## Finding the strain along [100] under uniaxial stress at which Al2Ga2AsP3 (Pm) reaches a set volume per atom

Target: a volume per atom of 20.858 Å³ for Al2Ga2AsP3 (Pm), with a tolerance of 0.020 Å³. The setting to vary is the strain along [100] under uniaxial stress, and the calculations use PET-OMAD-S in UPET 0.3.1. We can only run the calculations at -1.6, -0.8, 0, +0.8 and +1.6 %.

At 0 %, the first result is 20.895 Å³.

Because stretching a crystal usually gives it more volume and the current value is too high, the next setting to try is -0.8 %. This yields 20.794 Å³.

Neither -0.8 % nor 0 % gives a result within the tolerance, although the target of 20.858 Å³ lies between them and they are neighbours. The better of the two is 0 % with 20.895 Å³. A straight line through both results crosses the target near -0.29 %.